Search over pressure for a set change in volume per atom of Ti4Ni4Si3Ge (Pm)

Ti4Ni4Si3Ge (Pm): which pressure gives a change in volume per atom of -2.867 %, to within 0.400 %? Calculations with PBEsol in VASP should answer this. The available settings are 4, 8, 12 and 16 GPa. No runs are possible between or beyond them.

Began at 4 GPa and got -2.078 %. An end setting was used first and its value is too high. Only one side is left to search, and 12 GPa comes next, with -5.621 %.

Between 4 GPa and 12 GPa the target must be crossed, so 8 GPa next. Result: -3.945 %. Neither 4 GPa nor 8 GPa is within tolerance, though the target (-2.867 %) lies between their results and the two are neighbouring settings. The closer of the two is 4 GPa, with -2.078 %. By straight-line interpolation the target would be reached near 5.7 GPa.